Using GPAW and PBE, we look for the pressure at which the calculated lattice parameter a of WSnO5 (I4mm) equals 5.2909 Å, allowing a deviation of 0.0020 Å. Keep in mind that runs are available only at 0, 3, 6 and 9 GPa, so the answer has to be one of these values.

As a starting point we take 0 GPa, and the result is 5.3265 Å. Our current result is too high, and we know that pressure usually shortens the lattice parameters. This tells us which side of the range to search, and the next run, with 3 GPa, gives 5.3091 Å. Fitting a straight line through the last two runs, we expect the target at about 6.1 GPa, so the next run is at 6 GPa, the nearest possible setting. It gives 5.2976 Å. The linear estimate based on the last two runs is about 7.7 GPa. Since 9 GPa is the nearest setting we have, we run there and find 5.2910 Å. This is close enough to 5.2909 Å, so the answer is 9 GPa, where we obtain 5.2910 Å. The search took four runs.